The aim is to find, among 12 films with (010) faces, a crystal whose ionisation energy is 3.901 eV to within 0.100 eV. Candidates are calculated one after another using PBE in SIESTA. The table below lists the band gap of each candidate, taken from previous calculations.

```
candidate,crystal structure,film,band gap (eV)
GaIn5As6(010),Cm,19.4 Å,0.3
TaGaO4(010),Pmc2_1,10.0 Å,2.8
YTaPb2O6(010),Amm2,12.4 Å,2.5
TaNbO5(010),P2_1/m,3.9 Å,2.7
Mg3ZnO4(010),C2/m,4.5 Å,0.6
Sc3InN4(010),C2/m,6.5 Å,1.0
SiGe3Sn2(010),Cm,"4.3 Å, H-capped",1.8
Ba2LaNbO6(010),C2/m,9.2 Å,2.3
SiGe5(010),Imm2,"12.1 Å, H-capped",0.8
Li2AlGaO4(010),C2/m,4.3 Å,1.9
HfO2(010),P2_1/c,10.4 Å,2.1
Y2ScInN4(010),Cm,8.4 Å,0.8
```

Earlier results for films with (010) faces show that those with a larger band gap mostly also have a higher ionisation energy. This relation guides the choice of the next candidate. SiGe3Sn2(010) is calculated first. Its ionisation energy is 4.903 eV. Being too high, the last result points to a smaller band gap. Sc3InN4(010), with 1.0 eV, is calculated next and gives 3.958 eV. With this result inside the tolerance, the crystal is identified and the search stops.